## Screening crystals of space group Cmc2_1 for a target band gap

Which of 12 crystals of space group Cmc2_1 reaches a band gap of 2.5 eV, within 0.1 eV? LDA calculations in Quantum ESPRESSO test one candidate at a time.

The table gives the known mean atomic mass for every candidate.

| candidate | mean atomic mass (u) |
|---|---|
| Ti2N2O | 28 |
| MgZn2O3 | 34 |
| Si2N2O | 20 |
| AlB2N3 | 15 |
| Al2InN3 | 35 |
| LaTaO4 | 64 |
| Al2GaN3 | 28 |
| Na2GeO3 | 28 |
| LaSbO4 | 54 |
| Na2SiO3 | 20 |
| MgTiSnO5 | 34 |
| WP2 | 82 |

The choice is guided by earlier results for crystals of space group Cmc2_1: a higher mean atomic mass has mostly come with a smaller band gap.

1. First up is AlB2N3, at 4.8 eV.
2. To come down, the next choice is LaSbO4, whose mean atomic mass of 54 u is higher. It gives 2.4 eV.

This crystal fits the target, so the search stops here.